## Tuning Hf2TiVO8 (P2) to a set mean nearest-neighbour distance through the strain along [010] under uniaxial stress

Question: at which strain along [010] under uniaxial stress does the mean nearest-neighbour distance of Hf2TiVO8 (P2) reach 1.961 Å, within 0.001 Å? Calculations with MACE-MPA-0 in MACE answer it. Runs are available only at -2.4, -1.2, 0, +1.2 and +2.4 %.

The first run is at −1.2 %. It gives 1.951 Å.
The value so far is too low. Since stretching a crystal usually moves its atoms apart, the next setting is +1.2 %. It gives 1.961 Å.
This meets the target of 1.961 Å. No further runs.